We used VASP 6.6.1 with LDA to work out which number of layers gave GeSe (Pnma) a band gap of 0.837 eV, allowing 0.010 eV either way. Before any of this, the crystal structures had been relaxed with rev-vdW-DF2. Only the settings 1, 2, 3 and 4 layers are admissible for the calculations.

At 1 layer, the starting point, the calculation gave 1.050 eV.
That first run, at the outermost setting, gave a value that was too high. Nothing lay past it, so we went the other way to 2 layers, and the result was 0.918 eV.
Since the last step had not gone far enough, we went on past it to 4 layers. That gave 0.781 eV.
With the target caught between the runs at 2 layers and 4 layers, the next step was 3 layers, between them. The result was 0.844 eV.
So we had hit the target within the tolerance and stopped.